**Zn2Cd2HgS5 (Cm): lattice parameter b against share of S replaced by Se**

At which share of S replaced by Se does the lattice parameter b of Zn2Cd2HgS5 (Cm) reach 4.0493 Å, to within 0.0100 Å? Calculations with PBEsol in SIESTA answer this. The available settings are 0, 20, 60, 80 and 100 %, and no others.

First run at 0 %: the result is 3.9951 Å.

60 % comes next and gives 4.1168 Å. The opening run, made at the end of the range, came out too low, which left only one direction to search.

A straight line through the last two runs reaches the target at about 27 %. The nearest available setting, 20 %, gives 4.0439 Å.

The result is within the tolerance. The search is complete after three runs.